The question addressed was at which pressure the volume per atom of HfZnP2 (R3m) attains 22.506 Å³, within 0.070 Å³. It was answered by PBE calculations performed with GPAW 26.7.0. No runs can be carried out except at 0, 1, 2 and 4 GPa.

The first run, at 0 GPa, gave 23.049 Å³. A value that is too high has been obtained up to this point. Since pressure lowers the volume per atom, the setting 2 GPa is selected next, and the result is 22.373 Å³. As the results at 0 GPa and 2 GPa enclose the target, a run at 1 GPa was carried out next. The result was 22.699 Å³. Between 1 GPa and 2 GPa, which are neighbours among the available settings, the target of 22.506 Å³ is passed, but neither of their results falls within the tolerance. The result closest to the target is that of 2 GPa, with 22.373 Å³. By a straight line between the two results, the target would be reached at about 1.6 GPa.